The aim is to identify, among 10 sheets that contain hafnium, one whose ionisation energy equals 6.34 eV within 0.03 eV. Each candidate is calculated separately in GPAW using PBE+D3(BJ). Earlier calculations provide the mean nearest-neighbour distance for every candidate, as given in the following table.

\begin{tabular}{lrr}
\hline
candidate & form & mean nearest-neighbour distance (Å) \\
\hline
HfTiS4 & single layer & 2.4578 \\
Hf2Se3S & single layer & 2.6071 \\
Zr2HfSnSe8 & single layer & 2.6685 \\
ZrHfSe4 & 2 layers & 2.6734 \\
ZrHfN2Cl2 & single layer & 2.3235 \\
HfSn3Se8 & 3 layers & 2.7002 \\
ZrHf2Se2S4 & 2 layers & 2.5697 \\
ZrHfSe2S2 & 2 layers & 2.5866 \\
HfSn2Se6 & 2 layers & 2.6996 \\
ZrHfTiS6 & single layer & 2.4699 \\
\hline
\end{tabular}

For sheets that contain hafnium, previous results show a tendency for the ionisation energy to be lower where the mean nearest-neighbour distance is larger. This is used to guide the search. The first candidate is Zr2HfSnSe8, whose ionisation energy comes out as 5.65 eV. Too low. The search turns to HfTiS4, whose mean nearest-neighbour distance of 2.4578 Å is smaller, and finds 6.02 eV. This lies below the target. With its smaller mean nearest-neighbour distance of 2.3235 Å, ZrHfN2Cl2 is calculated next and gives 6.67 eV. After three runs, the search is closed without a result. The rule used to select candidates, taken together with the values already computed, places the required mean nearest-neighbour distance between 2.3235 Å and 2.4578 Å. No untried candidate lies in this range. Of the crystals examined, HfTiS4 came nearest, with 6.02 eV.